### Setting the band gap of HfCl4 (P2/c) by varying the strain along [001] under uniaxial stress

This part of the report searches for the strain along [001] under uniaxial stress that gives HfCl4 (P2/c) a band gap of 3.98 eV, within 0.01 eV, based on calculations with PBE+D3(BJ) in VASP. Only the settings -3, -2, -1 and 0 % were available for the runs.

Starting at -3 %, the calculation returns 4.05 eV.

Run one used an end setting and came out too high. That leaves settings on one side only. Next is -1 %, which gives 3.98 eV. This is close enough to the target of 3.98 eV, so the search ended after two runs.